Which pressure gives Ge (P6_3/mmc) a volume per atom of 23.782 Å³, within 0.100 Å³? This is found by calculation, with SevenNet-0 in SevenNet 0.13.0. Runs are possible only at 0, 1.5, 3 and 6 GPa.

At 3 GPa, the first calculation gives 22.458 Å³.

0 GPa is tried next because the value so far is too low and pressure lowers the volume per atom. The result is 23.803 Å³.

That meets the target of 23.782 Å³ within the tolerance, so no further runs are needed.

Interpolated between runs, the value would be exactly 23.782 Å³ at about 0.05 GPa.